GaCu2Ir (Heusler): setting the volume per atom by pressure

At which pressure does the volume per atom of GaCu2Ir (Heusler) reach 11.796 Å³, within 0.050 Å³? Calculations with LDA in SIESTA answer this. Runs are possible only at 0, 5, 10, 15 and 20 GPa.

A first calculation at 0 GPa returns 12.472 Å³.

It is known that pressure lowers the volume per atom. With the current value too high, that points to 5 GPa, and the run there gives 12.215 Å³.

From the last two results, a straight line suggests roughly 13.2 GPa. The nearest choice is 15 GPa, which gives 11.768 Å³.

The target of 11.796 Å³ is met within the tolerance, and the search is complete after three runs.